For AlAs (zinc blende), the shear strain between [001] and [110] is adjusted until the minimum direct gap comes to 2.79 eV, within 0.01 eV. The minimum direct gap is calculated with HSE06 in VASP. The crystal structures were relaxed with r2SCAN before these calculations. Runs are available only at 0, +1.2, +2.4 and +3.6 %.

Starting at 0 %, the calculation gives 2.89 eV. The starting setting was the most extreme one available. Its value exceeded the target. Settings on the far side do not exist, so the search moved the other way. With +1.2 %, the value is 2.83 eV.

A straight line through the last two runs reaches the target at about +2.0 %. The nearest available setting is +2.4 %. It gives 2.77 eV. The settings +1.2 % and +2.4 % are neighbours. The target of 2.79 eV lies between their results. Neither result is within the tolerance. The closer one is +2.4 %, with 2.77 eV. A straight line between the two results reaches the target at about +2.0 %.